Calculations with LDA in SIESTA determine at which biaxial strain in the (0001) plane the density of HfS2 (CdI2 type) comes to 6.41 g/cm³ within 0.02 g/cm³. The available settings are limited to -2, -1, 0, +1 and +2 %.

At 0 %, the first calculation yields 6.55 g/cm³. The current value is too high. Since stretching a crystal usually lowers its density, the next run uses +2 % and gives 6.35 g/cm³. From a straight line through the two most recent runs, the target lies at roughly +1.4 %. At +1 %, the closest available setting, we find 6.45 g/cm³. No setting meets the tolerance. The target of 6.41 g/cm³ lies between the results for +1 % and +2 %, which are neighbouring settings, but neither result falls within the tolerance. The closer of the two is +1 %, with 6.45 g/cm³. A linear interpolation between the two results reaches the target at about +1.4 %.